# Matching a wanted Debye temperature among crystals of space group Cm

We have 9 crystals of space group Cm and want one with a Debye temperature of 153.0 K, allowing 7.0 K. Calculations with PBE in CP2K 2026.2 are made for one candidate at a time. We start from values of mean nearest-neighbour distance that were already calculated for every candidate:

```
candidate     mean nearest-neighbour distance (Å)
Ga3In2As2P3                                  2.45
Pb6Te2Se3S                                   2.98
Pb6TeSe3S2                                   2.95
Al3In2SbAs4                                  2.54
AlGaIn2Sb4                                   2.75
SiGe3Pb2                                     2.55
Si4Ge5Sn                                     2.44
Cs2Sn4Br5Cl5                                 2.87
Pb2SeS                                       2.91
```

A useful guide comes from earlier results for crystals of space group Cm. Those with a larger mean nearest-neighbour distance mostly have a lower Debye temperature, so we pick candidates with this in mind.

First we calculate Pb6Te2Se3S and find 138.9 K. This is too low, so we turn to a crystal with a smaller mean nearest-neighbour distance: Pb2SeS, whose mean nearest-neighbour distance is 2.91 Å. It gives 158.9 K. This value is within the tolerance, so this crystal is the one we wanted.